# On the pressure required for a given minimum direct gap of CaTe (rock salt)

The aim was a minimum direct gap of 2.33 eV for CaTe (rock salt), to within 0.02 eV, by adjusting the pressure. The calculations used PBEsol in VASP. Runs are possible at 0, 2, 4, 6 and 8 GPa and at no other settings.

At 2 GPa, the calculation gives 2.41 eV. Because the result is too high and the trend is not yet known, I ran a second calculation at 4 GPa. The result was 2.34 eV. The result is within the tolerance, which ends the search after two runs.